### The biaxial strain in the (001) plane at which ZrHf3O8 (Amm2) reaches a chosen minimum direct gap

The question is which biaxial strain in the (001) plane gives ZrHf3O8 (Amm2) a minimum direct gap of 4.37 eV, to within 0.01 eV, and it is answered by PBE calculations in GPAW. Calculations are available only at -0.75, 0, +0.75 and +1.5 %, so the answer has to be chosen from among these settings.

At 0 %, the first run gives a value of 4.47 eV. This is too high, and with a single run it is not clear which way to go, so a second run is made at +0.75 %. It gives 4.37 eV. That is close enough to the target, and the search is complete after two runs.